The aim is to find the pressure at which the minimum optical phonon frequency of ZnCd2S3 (Imm2) comes to 50.22 cm⁻¹, within 0.70 cm⁻¹, using PBE calculations in VASP. The accessible settings are limited to 0, 1.5, 3 and 6 GPa, and no intermediate values can be run.

The search starts at 0 GPa, which gives 55.39 cm⁻¹. With the first run at the end of the available range and its result too high, all remaining candidates lie on one side. 1.5 GPa is tried next and gives 49.94 cm⁻¹. This meets the target of 50.22 cm⁻¹ within the tolerance, and no further runs are needed after two runs.